This section asks which share of P replaced by N gives In4AsP3 (P-43m) a lattice parameter a of 5.23 Å, within 0.03 Å, and answers it with LDA calculations in CP2K. Calculations can be done at 0, 33.3, 66.7 and 100 % and at no other setting.

The first value, obtained at 0 %, is 5.89 Å. A value that is too high at the outermost setting leaves a single direction open. The search therefore continues with 33.3 % and obtains 5.67 Å. A linear estimate from the last two runs puts the target at about 100 %. The nearest available setting, 100 %, gives 5.23 Å. The result lies close enough to 5.23 Å, so the search stops after three runs.